The question addressed here is which biaxial strain in the (0001) plane yields an in-plane stress of 2.22 GPa for SiO2 (P6_222), within 0.30 GPa. It is answered by PET-OMAD-S calculations in UPET 0.3.1. The set of settings for which runs are possible is limited to -2, -1, +1 and +2 %.

The initial run is performed at +2 % and gives 2.73 GPa. It is known that more stretching needs more tensile stress. With the value so far too high, +1 % was therefore calculated next, giving 1.38 GPa. The search was ended without a match. Although 2.22 GPa lies between the results of +1 % and +2 %, adjacent in the set of available settings, both deviate by more than the tolerance. The nearest value, 2.73 GPa, was obtained with +2 %, and interpolation places the target at about +1.6 %.